**Which pressure gives LiHfTiBiO6 (F-43m) the wanted density**

This search looks for the pressure at which the density of LiHfTiBiO6 (F-43m) comes to 7.528 g/cm³, within 0.020 g/cm³, using r2SCAN in VASP. The search is limited to the settings 0, 3, 6, 9 and 12 GPa.

At 3 GPa, the first calculation yields 7.316 g/cm³. Because pressure raises the density, a result that is too low points to 9 GPa as the next setting. That run gives 7.522 g/cm³. With 7.522 g/cm³ at 9 GPa, the result falls within tolerance, and the search stops after two runs.